## Biaxial strain in the (010) plane required for a target density in WMo3 (C2/m)

The question here is at which biaxial strain in the (010) plane the density of WMo3 (C2/m) reaches 12.63 g/cm³, within 0.01 g/cm³. Calculations with r2SCAN in VASP are used to answer it. Runs are possible at -1.5, -1, -0.5 and 0 % and at no other setting.

We start at −0.5 %, which gives 12.49 g/cm³.

So far the result is too low. It is known that stretching a crystal usually lowers its density, and this points to −1.5 % as the next setting. That run gives 12.63 g/cm³. This is within the tolerance, so the search ends here after two runs.